Matching a required maximum zone-centre phonon frequency without LO shift within crystals of space group P3m1

Using PET-OMat-S in UPET 0.3.1, we calculate the maximum zone-centre phonon frequency without LO shift of 11 crystals of space group P3m1 in sequence until one reaches 306 cm⁻¹ within 20 cm⁻¹. Previous calculations provide the following values of bulk modulus for the candidates:

| candidate | bulk modulus (GPa) |
|---|---|
| NbAl2Co8Ag | 159.41 |
| NiCuSn3 | 64.24 |
| Al3Ga3BiAs5 | 55.95 |
| ZnCd2SeS2 | 52.24 |
| Si5Ge3PbC3 | 91.27 |
| Al6Ni2CuPt | 127.28 |
| HfSnC2 | 136.74 |
| Ti2Fe8WMo | 145.25 |
| Li3Mg5 | 25.37 |
| Al6CoNiCu2 | 118.68 |
| Si5SnC6 | 183.19 |

Prior data on crystals of space group P3m1 link a higher bulk modulus with a higher maximum zone-centre phonon frequency without LO shift in most cases. This relation directs the search. First, Si5Ge3PbC3 is calculated, yielding 762 cm⁻¹. The value is too high. Next comes Li3Mg5, with a lower bulk modulus of 25.37 GPa, giving 321 cm⁻¹. The search concludes with this crystal, which matches the target.